## Density of InP (zinc blende) as a function of share of P replaced by As

This part of the data set records a search for the share of P replaced by As that brings the density of InP (zinc blende) to 5.08 g/cm³, to within 0.04 g/cm³, using calculations with PBEsol in VASP 6.6.1. Because runs are possible only at 0, 25, 50, 75 and 100 %, any setting outside this list lies beyond what the data set can address.

At 0 %, the starting point, the calculation yields 4.77 g/cm³. The search began at one end of the settings, where the result turned out too low. Only one direction was left open after that, and the following run, at 50 %, gave 5.20 g/cm³. Drawing a straight line through the two most recent results puts the target at about 36 %. The closest setting that can be used is 25 %, which gives 4.99 g/cm³. No setting met the tolerance. 25 % and 50 % are neighbouring settings whose results lie on either side of the target of 5.08 g/cm³, but neither comes close enough. The closer of the two is 25 %, with 4.99 g/cm³, and a straight line between the two results reaches the target at about 36 %.